For CeO2 (fluorite), we look for the biaxial strain in the (001) plane that gives a strain normal to the plane of 1.24 % within 0.10 %. The strain normal to the plane is calculated with PBEsol, using GPAW. Only the following settings can be used in a run: -2, -1, +1 and +2 %.

Run 1 is at −1 % and gives 0.63 %. The next run uses −2 % and gives 1.30 %. This choice follows from two facts: the value so far is too low, and a crystal that is stretched in a plane usually gets thinner across it. The result meets the target of 1.24 % within the tolerance. The search stops here.